### Finding a set ionisation energy among sheets that contain zirconium

Question: which of 12 sheets that contain zirconium has an ionisation energy of 4.99 eV, within 0.06 eV? The ionisation energy is calculated with PBEsol in SIESTA, one candidate at a time.

From earlier calculations, the candidates have the following values of mean nearest-neighbour distance.

```
candidate	mean nearest-neighbour distance (Å)
ZrHfSe4	2.67
ZrSnS4	2.56
ZrSn2S6	2.57
ZrHf2S6	2.53
ZrBrN	2.34
ZrTe2	2.89
ZrSe2	2.69
ZrHf2Ti2S10	2.46
ZrS2	2.55
ZrMo2O8	1.79
ZrTe2I2	2.85
ZrPtSe4	2.59
```

For sheets that contain zirconium, earlier results indicate that the ionisation energy is mostly lower where the mean nearest-neighbour distance is larger. The search uses this to decide which candidate to try.

1. ZrMo2O8 is calculated first. It gives 8.66 eV.
2. Above the target. A larger mean nearest-neighbour distance is needed, so ZrTe2I2 comes next, with 2.85 Å. Its result is 5.23 eV.
3. The result is above the target. ZrTe2 has a larger mean nearest-neighbour distance (2.89 Å) and is tried next. It gives 4.98 eV.

This is the crystal searched for. The search ends.